# Target minimum direct gap of CaMg2Bi2 (P-3m1): search over pressure

Runs with WC in FLEUR MaX-R8.1 determine at which pressure the minimum direct gap of CaMg2Bi2 (P-3m1) comes to 0.862 eV, within 0.020 eV. The structures used here were relaxed with PBEsol in advance. The settings open to calculation are 0, 1, 2 and 4 GPa, and no others.

A first run at 0 GPa yields 0.523 eV. Run one, at the limit of the range, gave too low a value, which leaves the settings on one side. Of these, 2 GPa is next and yields 0.702 eV.

A straight line through the last two runs reaches the target at about 3.8 GPa. The nearest available setting, 4 GPa, gives 0.859 eV. This is within the tolerance. The search is complete after three runs.

For reference, the complete sequence of runs is tabulated below.

\begin{tabular}{lr}
\hline
pressure (GPa) & minimum direct gap (eV) \\
\hline
0 & 0.523 \\
2 & 0.702 \\
4 & 0.859 \\
\hline
\end{tabular}